For LiBr (rock salt) I wanted the pressure at which the lattice parameter a reaches 5.31 Å, within 0.05 Å. I searched for it with PBEsol calculations in VASP. The settings are limited to 0, 5, 10 and 15 GPa, so any run has to use one of them.

The search began at 0 GPa, with a result of 5.41 Å. At this point the result was too high. It is known that pressure usually shortens the lattice parameters, and that told me which side to search on. The next setting was 10 GPa, with a result of 5.04 Å. Following a straight line through the last two runs leads to about 2.7 GPa. The nearest available setting, 5 GPa, gave 5.18 Å. This search ended without a match. 0 GPa and 5 GPa are next to each other among the available settings, and their results enclose 5.31 Å, yet both fall outside the tolerance. I record 0 GPa as the closest, with 5.41 Å. Interpolating linearly between them puts the target at about 2.2 GPa.